From 15 crystals of space group I4/m, a crystal with a volume per atom of 11.617 Å³, within 0.100 Å³, is to be found. Candidates are calculated singly with SevenNet-0 in SevenNet. Known values of the mean atomic mass for all candidates are as follows.

\begin{tabular}{lr}
\hline
candidate & mean atomic mass (u) \\
\hline
Sr2RuSnO6 & 49.1 \\
Mg2ZrHfO6 & 41.4 \\
Sr2ZrNbO6 & 45.5 \\
CoNi2Pt12 & 167.8 \\
Sr2TiRuO6 & 42.0 \\
Zr4HfS10 & 57.6 \\
CuPb2TeO6 & 70.2 \\
Sr2NbRuO6 & 46.5 \\
Ca2TiRuO6 & 32.5 \\
Sr2MgWO6 & 47.9 \\
YSc4N5 & 33.9 \\
Sr2HfPbO6 & 65.7 \\
Sr2TiNbO6 & 41.2 \\
Ca2ZrRuO6 & 36.8 \\
Sr2HfNbO6 & 54.3 \\
\hline
\end{tabular}

Earlier results for crystals of space group I4/m show that those with a higher mean atomic mass mostly have a larger volume per atom. This is used to guide the choice of candidates.

The first candidate is Sr2HfNbO6, with a volume per atom of 13.746 Å³. This is too high, so a crystal with a lower mean atomic mass is taken next: Ca2TiRuO6, with 32.5 u. It gives 11.655 Å³. The search among the crystals ends here, since this one fulfils the condition.